Calculations with PBEsol in VASP are used, one candidate at a time, to find which of 10 crystals of four elements reaches a formation energy of -0.55 eV/atom, allowing 0.09 eV/atom.

Earlier calculations have already provided the volume per atom of every candidate, summarised in the table that follows.

| candidate | volume per atom (Å³) |
|---|---|
| MgSc4CdS8 (F-43m) | 21.5 |
| YTi2AuO6 (Pmn2_1) | 11.7 |
| RbCaInP2 (P-4m2) | 33.3 |
| Ba3Sr3Pb2S2 (P-4m2) | 39.2 |
| Zn2CdHgTe4 (P-42m) | 31.0 |
| ZrHfGeO6 (P3m1) | 10.2 |
| ZrNbSi2Ge2 (C2) | 16.0 |
| Ga3Fe3N4Cl4 (Imm2) | 14.4 |
| MnCrCdO4 (C2/c) | 11.4 |
| GdYPt2Bi2 (R3m) | 24.7 |

The choice is guided by earlier results for crystals of four elements, in which the volume per atom and the formation energy mostly rise together.

The first candidate is YTi2AuO6, with a calculated formation energy of -2.67 eV/atom.

As the result is too low, the search moves to a larger volume per atom and takes RbCaInP2 (33.3 Å³), which comes out at -0.53 eV/atom.

This result lies within the tolerance, and the crystal is the one sought.